# Setting the density of InP (zinc blende) by varying the pressure

We ask at which pressure the density of InP (zinc blende) reaches 4.96 g/cm³, within 0.02 g/cm³. We answer this with PBEsol+D3(BJ) calculations in SIESTA. Calculations are available only at 0, 2, 4 and 8 GPa.

At 0 GPa, the first calculation yields 4.83 g/cm³. The current result is too low. It is known that pressure raises the density. This points to 4 GPa, which yields 5.08 g/cm³. Fitting a straight line to the last two points gives roughly 2.1 GPa. The nearest setting we can use is 2 GPa. It returns 4.96 g/cm³. This agrees with the target within the tolerance, and the search ends.